Task: find the biaxial strain in the (11-20) plane at which the mean nearest-neighbour distance of Al2GaAs3 (P3m1) reaches 2.4994 Å, within 0.0008 Å. Each run calculates the mean nearest-neighbour distance with PET-OMat-S in UPET 0.3.1. The available settings are 0, +0.8, +1.6 and +2.4 %. Runs at other settings are not possible.

Starting at 0 %, the result is 2.4833 Å. With the value too low, the search moves toward +1.6 % because stretching a crystal usually moves its atoms apart. That run gives 2.4947 Å. Drawing a straight line through the last two runs puts the target at about +2.26 %. The run at +2.4 %, nearest to it, gives 2.4998 Å. The tolerance is met, which completes the search after three runs.